# In-plane stress of Si (diamond) as a function of biaxial strain in the (110) plane

The task for Si (diamond) is to find the biaxial strain in the (110) plane that brings its in-plane stress to -3.2 GPa, within 0.3 GPa, using PBE calculations in ABINIT 10.8.3. Only -1.6, -0.8, +0.8 and +1.6 % are available as settings for the runs.

At +0.8 %, the first calculation returns 1.6 GPa.

Result too high at this point. It is known that more stretching needs more tensile stress. Following that, -0.8 % was tried and gave -1.6 GPa.

A straight line through the last two runs reaches the target near -1.60 %. The nearest available setting is -1.6 %, which gives -3.3 GPa.

That is within tolerance, so the search stops here.